### The mean nearest-neighbour distance of crystals that contain phosphorus and a search for a chosen value

In this part I wanted to find out which of 12 crystals that contain phosphorus has a mean nearest-neighbour distance of 2.6412 Å, within 0.0200 Å. I calculated the mean nearest-neighbour distance for one candidate at a time with MACE-MPA-0 in MACE 0.3.16.

Since the mean atomic mass was already available for all candidates, I collected it in this table.

| candidate | structure | mean atomic mass (u) |
|---|---|---|
| AlGa2InP4 | Pm | 50.64 |
| Al5B2As5P2 | R3m | 42.36 |
| BeGeP2 | I-42d | 35.90 |
| MoSbP | Cmc2_1 | 82.89 |
| ZnSiP2 | P4/mmm | 38.85 |
| Cu2PS4 | I-42m | 40.90 |
| Al4GaP5 | Imm2 | 33.25 |
| AlGa4P5 | I-4 | 46.07 |
| Al8Sb3As3P2 | P3m1 | 54.24 |
| In8As5P3 | Pm | 86.63 |
| MgCdSi2As2P2 | P-4 | 50.58 |
| Ga6Sb2As3P | P3m1 | 76.47 |

For crystals that contain phosphorus, earlier results suggest that the mean nearest-neighbour distance is mostly larger when the mean atomic mass is higher. I used this rule to pick candidates.

My first calculation was for MgCdSi2As2P2, with a result of 2.3902 Å.

Since the result was below the target, I moved to a higher mean atomic mass and tried Ga6Sb2As3P (76.47 u), which gave 2.6494 Å.

So this is the crystal I was searching for, and I stopped at this point.